A screen of crystals of space group P4/mmm for a chosen maximum zone-centre phonon frequency without LO shift

The target is a maximum zone-centre phonon frequency without LO shift of 427.4 cm⁻¹, within 20.0 cm⁻¹, and the candidates are 13 crystals of space group P4/mmm. Calculations with r2SCAN in VASP are run for one candidate after another. For each candidate, the mean nearest-neighbour distance is already known from previous calculations and is listed below.

\begin{tabular}{lr}
\hline
candidate & mean nearest-neighbour distance (Å) \\
\hline
K2PtBr4 & 2.7255 \\
TaAl6W & 2.7020 \\
PdRu & 2.6876 \\
TiAlCo2 & 2.5168 \\
K2PtCl4 & 2.5768 \\
TiRu2Mo & 2.6365 \\
RhIr & 2.7038 \\
AgHgO & 2.2652 \\
YSc5N6 & 2.2325 \\
GaAlN2 & 2.0671 \\
HfAl & 2.9621 \\
RhW & 2.7292 \\
Al4Ni3Ru & 2.4979 \\
\hline
\end{tabular}

The choice of candidates is guided by earlier results for crystals of space group P4/mmm: there, a larger mean nearest-neighbour distance mostly comes with a lower maximum zone-centre phonon frequency without LO shift.

Starting with PdRu, the calculated maximum zone-centre phonon frequency without LO shift is 206.3 cm⁻¹.

The result is below the target. The search therefore moves to a crystal with a smaller mean nearest-neighbour distance, AgHgO (2.2652 Å), which gives 489.0 cm⁻¹.

To bring the value down, the next candidate should have a larger mean nearest-neighbour distance. The choice is Al4Ni3Ru, at 2.4979 Å, which gives 428.9 cm⁻¹.

That meets the target of 427.4 cm⁻¹ within the tolerance, and the search stops after three runs.